The question for Be2SiSnAs4 (I-4) is at which share of As replaced by Sb its formation energy reaches −0.0963 eV/atom, within 0.0100 eV/atom. We are answering it with PET-MAD-S 1.6 calculations in UPET. The available settings are 0, 25, 50, 75 and 100 %, and nothing in between can be run.

At 0 %, the starting point, the result is −0.2613 eV/atom. A value that is too low from the very end of the range narrows things down to one side. Our next run therefore used 25 %, and it returned −0.1713 eV/atom. From the last two points, a straight line hits the target at roughly 46 %. The closest setting on offer is 50 %, with a result of −0.1032 eV/atom. We are now within the tolerance of the target, so no further runs are needed. In total the search took three runs.